### Dependence of the mean nearest-neighbour distance of Ba2ZrTe4 (I4/mmm) on the biaxial strain in the (001) plane

The question here is which biaxial strain in the (001) plane gives Ba2ZrTe4 (I4/mmm) a mean nearest-neighbour distance of 2.9508 Å, within 0.0007 Å. It is answered by a series of PBEsol calculations in VASP. Calculations are available only at the settings -2.4, -1.6, -0.8 and 0 %.

A first calculation at 0 % gives a value of 2.9640 Å. It is established that stretching a crystal usually moves its atoms apart. Since the value so far is too high, the search moved to -1.6 %, where the calculation gave 2.9550 Å. From the last two runs, a linear estimate puts the target at roughly -2.35 %. At -2.4 %, the nearest setting available, the result is 2.9504 Å. The result falls within the tolerance, which ends the search after three runs.